The task is to find, among 8 crystals that contain nickel, one whose density is 9.380 g/cm³ to within 0.400 g/cm³. Each candidate is calculated in turn with PBE in VASP 6.6.1. We already know the mean atomic mass of all candidates:

```
candidate    structure  mean atomic mass (u)
Sr2NiWO6          I4/m                    51
CoNi2IrSi8        P2/m                    49
LiNiPO4            R-3                    23
Fe3CoNi4Pt4       Pmm2                   103
V4Ni4Si3Sn       P-43m                    53
FeNiPtRe          Pmmm                   124
RbFeNiAs2        I-4m2                    70
V2CoNiSi8          R3m                    37
```

We can be guided by a trend seen before in crystals that contain nickel: those with a higher mean atomic mass mostly have a higher density.

Our first choice is V2CoNiSi8, which gives 4.361 g/cm³. Too low. We therefore choose RbFeNiAs2, whose mean atomic mass is higher (70 u), and find 5.504 g/cm³. The value falls short, which points to a crystal with a higher mean atomic mass. For Fe3CoNi4Pt4 (mean atomic mass 103 u) the calculation yields 13.291 g/cm³. The last step is to compare the remaining candidates with the range the search now calls for. By the search rule and the results so far, a mean atomic mass between 70 u and 103 u is needed to reach 9.380 g/cm³. None of the untried candidates has one. With three runs made in total, the search ends, and the closest result belongs to RbFeNiAs2, with 5.504 g/cm³.